**The volume per atom of crystals of three elements and a search for a target value**

We search 8 crystals of three elements for one with a volume per atom of 12.14 Å³. A deviation of up to 0.60 Å³ is accepted. Each candidate is calculated in turn with PET-OMat-S in UPET. The mean atomic mass of all candidates is already available. It is listed below.

\begin{tabular}{lrr}
\hline
candidate & structure & mean atomic mass (u) \\
\hline
Mg5CdSe6 & Cm & 58.98 \\
ZrHfFe4 & F-43m & 82.18 \\
CrCo3Si4 & R3 & 42.64 \\
AlNi2Mo & Heusler & 60.08 \\
Cr2MoSi6 & C222 & 40.94 \\
CoIrRu & Imm2 & 117.41 \\
Zr2InS3 & P-3m1 & 65.57 \\
PdPtTe2 & Pmmm & 139.18 \\
\hline
\end{tabular}

Among crystals of three elements, a higher mean atomic mass mostly goes with a larger volume per atom. Earlier results show this. We use it to choose the next candidate.

1. The first candidate is PdPtTe2. Its volume per atom comes out at 27.43 Å³.
2. The value lies above the target. So the next candidate should have a lower mean atomic mass. We take AlNi2Mo, whose mean atomic mass is 60.08 u. The result is 12.87 Å³.
3. A straight line through the last two results puts the target at a mean atomic mass of about 56.11 u. Among the remaining candidates, Mg5CdSe6 comes nearest, at 58.98 u. It gives 27.42 Å³.
4. With Mg5CdSe6, the value moved the wrong way. The rule of thumb does not hold here. The mean atomic mass alone does not decide the result. We continue. Since the result is too high, the next candidate has a lower mean atomic mass. It is Cr2MoSi6, whose mean atomic mass is 40.94 u. The calculation gives 12.49 Å³.

Cr2MoSi6 gives 12.49 Å³, which is close enough to 12.14 Å³. The search took four runs.